This search goes through 10 crystals of space group P4/mmm that contain iron to find one with a formation energy of −0.41 eV/atom, within 0.01 eV/atom. The formation energy is calculated for one candidate at a time, using PET-OMat-S in UPET 0.3.1.

Here is the mean nearest-neighbour distance of each candidate, taken from earlier calculations.

```
candidate    mean nearest-neighbour distance (Å)
MnFe6Ge                                   2.4501
MnFe5Co2Pt2                               2.4975
Cr2Fe2C                                   1.9976
Lu2Ga8Fe                                  2.7397
Zn2Fe3Ni5                                 2.5063
CrFe3                                     2.4554
MnFeNi2                                   2.5132
Mn2FeSnC                                  2.0968
Fe5Ni4Pt                                  2.5197
MnFe6Pt                                   2.4777
```

Among crystals of space group P4/mmm that contain iron, a larger mean nearest-neighbour distance has mostly gone together with a lower formation energy in earlier results, which helps guide the choice here.

1. The first candidate is MnFe6Pt, and its formation energy comes out as 0.01 eV/atom.
2. That is too high, so we pick a crystal with a larger mean nearest-neighbour distance next: Lu2Ga8Fe, whose mean nearest-neighbour distance is 2.7397 Å. It gives −0.41 eV/atom.

The result falls inside the tolerance, so this crystal is the one we were after.